Which of 15 crystals that contain antimony has a band gap of 0.757 eV, within 0.060 eV? The band gap is calculated with G0W0@PBE in ABINIT, one candidate at a time. The crystal structures were relaxed beforehand with r2SCAN. For every candidate, the mean atomic mass is already known:

```
candidate              mean atomic mass (u)
KLi2Sb (Heusler)                      43.68
K3Sb (Fm-3m)                          59.76
Al3Sb2As (P3m1)                       66.56
AlSb (wurtzite)                       74.37
KGeSb (P6_3mc)                        77.83
KMgSb (P4/nmm)                        61.72
Al3SbAsP (P3m1)                       51.43
CaMg2Sb2 (P-3m1)                      66.44
K2GeSnSb2 (P3m1)                      85.51
Mg3Sb2 (P-3m1)                        63.29
Na3Sb (Fm-3m)                         47.68
NaMgSb (P4/nmm)                       56.35
BSb (zinc blende)                     66.28
ScNiSb (half-Heusler)                 75.14
Rb3Sb (Fm-3m)                         94.54
```

Among crystals that contain antimony, a higher mean atomic mass usually goes with a smaller band gap. The search uses this as a guide.

First up is BSb, with a result of 1.173 eV.

That is too high, so the next candidate should have a higher mean atomic mass. The choice is KGeSb, whose mean atomic mass is 77.83 u. It gives 0.412 eV.

By a linear estimate, the target sits at a mean atomic mass of about 72.59 u. The best match left is AlSb, whose mean atomic mass is 74.37 u. The calculation gives 1.520 eV.

Drawing a straight line through the last two results suggests a mean atomic mass of about 76.75 u. Next is ScNiSb, which comes nearest with 75.14 u. It returns 0.763 eV.

This crystal is the one the search was looking for.